Goal of this search: a lattice parameter c of 7.294 Å for MgTe (wurtzite), with a tolerance of 0.010 Å. The setting varied is pressure. Calculations use PBEsol in VASP. Only a limited set of settings is available. It consists of 0, 1, 2, 3 and 4 GPa.

At 0 GPa, the first run gives 7.414 Å.

We know that pressure usually shortens the lattice parameters. The current value is too high. This points to 2 GPa as the next setting. The result is 7.291 Å.

This is within the tolerance. The search ends.